Finding the right strain along [001] under uniaxial stress for a chosen mean nearest-neighbour distance in Ge2Sn2Te3Se (Cm)

At which strain along [001] under uniaxial stress does the mean nearest-neighbour distance of Ge2Sn2Te3Se (Cm) reach 2.8354 Å, within 0.0004 Å? Calculations with PET-OMat-S in UPET can answer this. Runs were possible at a fixed set of settings only. These were -1.6, -0.8, 0, +0.8 and +1.6 %.

At -1.6 %, the calculation gives 2.8298 Å. The current value is too low. Here the physics helps, since stretching a crystal usually moves its atoms apart. The next setting is therefore 0 %. It gives 2.8337 Å.

A linear estimate from the last two results points to about +0.70 %. We run the closest setting, +0.8 %, and get 2.8355 Å. That is within the tolerance, and the search ends.